The question addressed by these GFN1-xTB calculations in tblite 0.8.0 is at which biaxial strain in the (001) plane the mean nearest-neighbour distance of WMoS4 (Pm) equals 2.4253 Å, within a tolerance of 0.0006 Å. Only the settings -1, -0.5, 0, +0.5 and +1 % were available for the runs.

At 0 %, the first calculation gives a value of 2.4225 Å. At this point the result is too low. It is known that stretching a crystal usually moves its atoms apart. This points the search toward +0.5 %, where the value is 2.4257 Å. That value is close enough to the target of 2.4253 Å, and no further runs are needed. By interpolation between the results, a value of exactly 2.4253 Å corresponds to about +0.438 %.